We calculate the electron affinity of 10 films with (110) faces one after another, with PBE in Quantum ESPRESSO 7.5, until one lands within 0.10 eV of 4.07 eV. The band gap of each candidate is known from earlier calculations and appears below.

| candidate | crystal structure | film | band gap (eV) |
|---|---|---|---|
| LiSi2N3(110) | Cmc2_1 | 9.2 Å | 3.61 |
| Si5Se2S8(110) | – | 10 Å, Se at the surface | 2.10 |
| Sc2Si2O7(110) | C2/m | 10.3 Å | 4.09 |
| NbBO4(110) | I4_1/amd | 4.4 Å | 2.47 |
| K2SiHF5(110) | – | 12 Å, H at the surface | 4.74 |
| CuCl(110) | zinc blende | 7.7 Å | 1.72 |
| B3AsP2(110) | – | 10 Å, As at the surface | 0.54 |
| Y2Si2SO6(110) | – | 11 Å, S at the surface | 4.22 |
| BN(110) | zinc blende | 6.4 Å | 2.22 |
| Y2Si2O7(110) | – | 11 Å, O at the surface | 4.23 |

In films with (110) faces, a larger band gap usually comes with a smaller electron affinity, according to earlier results. The search relies on this.

1. The search begins with LiSi2N3(110), whose electron affinity is 1.91 eV.
2. The value is too low. Next comes CuCl(110), with a smaller band gap of 1.72 eV, and it gives 3.56 eV.
3. The result stays under the target. The next candidate, B3AsP2(110), has a smaller band gap (0.54 eV) and gives 4.69 eV.

After three runs, no candidate remains in the expected range. Judging by the results and the rule behind the search, the wanted crystal should have a band gap between 0.54 eV and 1.72 eV. No untried crystal lies there. The closest result comes from CuCl(110), with 3.56 eV.